# Band gap of BaZrO3 (cubic perovskite) as a function of strain along [001] under uniaxial stress

The question is which strain along [001] under uniaxial stress brings the band gap of BaZrO3 (cubic perovskite) to 3.62 eV, with a tolerance of 0.01 eV. It is answered with r2SCAN calculations in VASP. No runs can be made at settings other than 0, +0.75, +1.5 and +2.25 %.

At 0 %, the first calculation gives 3.72 eV. The first run used the setting at one end of the range. Its value was too high. Only settings on one side are left, so +1.5 % is next. It gives 3.65 eV. Fitting a straight line to the last two results puts the target near +2.14 %. The run is made at +2.25 %, the nearest available setting, giving 3.62 eV. This run is within the tolerance. No further settings are tried.